Among 13 crystals of space group I4/mmm that contain oxygen, one with a formation energy of -1.048 eV/atom is sought, within 0.090 eV/atom. The formation energy comes from MACE-MPA-0 runs in MACE, one candidate after the other.

The table lists the volume per atom of each candidate, taken from earlier calculations.

| candidate | volume per atom (Å³) |
|---|---|
| Ba4ZrHf2TiO12 | 14.554 |
| Gd2BiO2 | 21.166 |
| Ba8Sb4H2O | 35.065 |
| Na4Br2O | 22.412 |
| Ba8P4H2O | 30.241 |
| Ba3In2O6 | 18.106 |
| SiPb2O4 | 13.527 |
| Mg3Zr2O7 | 13.646 |
| Zr4HfO10 | 11.326 |
| MgSc2O4 | 11.060 |
| Na12I2BrClO4 | 20.881 |
| Zr3NbO8 | 11.194 |
| La2ZnO4 | 14.046 |

For crystals of space group I4/mmm that contain oxygen, earlier results link a larger volume per atom to a higher formation energy in most cases, which helps pick the next candidate. For Na4Br2O, the first candidate, the formation energy comes out as -1.557 eV/atom. The last result is too low. A larger volume per atom points to Ba8P4H2O (30.241 Å³), which gives -1.082 eV/atom. This is the crystal that was looked for, so the search ends.